Goal: a band gap of 4.1 eV, within 0.2 eV, among 10 crystals that contain gallium. The band gap comes from G0W0@PBE calculations in VASP, one candidate at a time. All structures had first been relaxed using PBEsol.

The following table gives the known mean atomic mass for every candidate.

| candidate | mean atomic mass (u) |
|---|---|
| GaN (rock salt) | 41.87 |
| AlGa2InP4 (Amm2) | 50.64 |
| GaInO3 (P6_3/mmc) | 46.51 |
| Ga2In2AsP3 (R3m) | 67.12 |
| Y2AlGaO6 (R-3) | 37.05 |
| AlGa3As2P2 (Cmm2) | 55.99 |
| Ga2O3 (C2/m) | 37.49 |
| LaAl2GaO6 (R3) | 35.86 |
| AlGaInAs3 (P3m1) | 72.72 |
| GaInS3 (R3c) | 56.14 |

Earlier results for crystals that contain gallium show that those with a higher mean atomic mass mostly have a smaller band gap. This guides the choice of the next candidate.

1. AlGa2InP4 is calculated first and gives 1.8 eV.
2. The result is below the target. I turn to a crystal with a lower mean atomic mass, Y2AlGaO6 (37.05 u), which gives 6.9 eV.
3. The last two results, on a straight line, call for a mean atomic mass near 44.51 u. GaInO3 comes closest with 46.51 u and gives 2.9 eV.
4. A linear estimate from the last two results gives a mean atomic mass of about 43.67 u. The closest remaining candidate is GaN (41.87 u). Its result is 1.6 eV.
5. Against the tendency, GaN moved the value away from the target. Mean atomic mass is clearly not all that counts. I continue. Since the value is too low, a lower mean atomic mass is needed. Ga2O3 has 37.49 u and gives 4.1 eV.

That matches the target of 4.1 eV, and the search stops after five runs.